### Which strain along [0001] under uniaxial stress gives ZrS2 (CdI2 type) the wanted minimum direct gap

The minimum direct gap of ZrS2 (CdI2 type) should come to 2.51 eV, within 0.01 eV. The question is which strain along [0001] under uniaxial stress achieves this, and HSE06+D3 calculations in VASP 6.6.1 settle it. The calculations could be run only at -1.5, -1, -0.5 and 0 %.

The first run, at 0 %, gives 2.58 eV.

The first result, from an end of the range, was too high. All remaining settings lie on one side of it. The next choice is −1 %. That run returns 2.52 eV.

The search ends at −1 %, with a value of 2.52 eV. It met the target after two runs.